The biaxial strain in the (001) plane is sought at which the minimum direct gap of Zr3TiO8 (I-42m) reaches 5.22 eV, within 0.01 eV. This is answered by calculations with G0W0@r2SCAN in VASP. Before these calculations, the structures had been relaxed with HSE06. The runs are limited to -0.8, 0, +0.8 and +1.6 %.

The search is started at 0 %. The result is 5.43 eV. This is too high. From one run, the direction is not known. So a second run is made at +1.6 %. It gives 5.22 eV. This lies within the tolerance of the target. The search is finished after two runs.